Target: a volume per atom of 14.817 Å³ ± 0.010 Å³ for Al5W (P6_322). The setting varied is strain along [0001] under uniaxial stress, and each run is an LDA calculation in VASP. The available settings are limited to -0.8, 0, +0.8 and +1.6 %.

A first calculation at 0 % returns 14.888 Å³. The current value is too high, and stretching a crystal usually gives it more volume. The search therefore continued with −0.8 %, which produced 14.818 Å³. As this is close enough to the target of 14.817 Å³, no further runs were needed.